## Finding the pressure that gives LiCuCl2 (R-3m) a chosen mean nearest-neighbour distance

Runs with r2SCAN in the unnamed plane-wave code are used to find the pressure that brings the mean nearest-neighbour distance of LiCuCl2 (R-3m) to 2.426 Å, within 0.007 Å. Calculations are available only at 0, 3, 6, 9 and 12 GPa.

Starting at 0 GPa, the value is 2.548 Å. 6 GPa comes next and gives 2.465 Å. It was chosen because the value so far is too high and pressure usually brings the atoms closer together.

Through the last two results, a straight line meets the target at about 8.8 GPa, so the next run is at 9 GPa. It gives 2.431 Å. The search therefore ends, since the result is within the tolerance.